There are 12 crystals of space group P3m1 to choose from. We want one with a volume per atom of 31.61 Å³, give or take 1.00 Å³. Each candidate is calculated in turn with SCAN in VASP 6.6.1. Here are the candidates with their mean atomic mass, which is already known.

```
candidate	mean atomic mass (u)
ZnCdTe2	108.25
In2PN	68.66
Pb4Te3Se	161.32
Ga2Cu3Ag	72.99
In6As3P2N	82.47
Al2Cu3Ag	58.75
Ga2PN	46.11
In2Cu3Ag	88.02
InAlN2	42.45
GePb2C	124.76
Ca2SbI	82.20
Zr3Hf2VN6	63.80
```

Among crystals of space group P3m1, a higher mean atomic mass mostly goes with a larger volume per atom, according to earlier results. The search uses this to pick the next candidate.

We start with InAlN2. The result is 12.87 Å³. The result is below the target. We turn to a crystal with a higher mean atomic mass: ZnCdTe2, at 108.25 u. Its result is 31.42 Å³. This crystal is the one that was sought, and the search stops.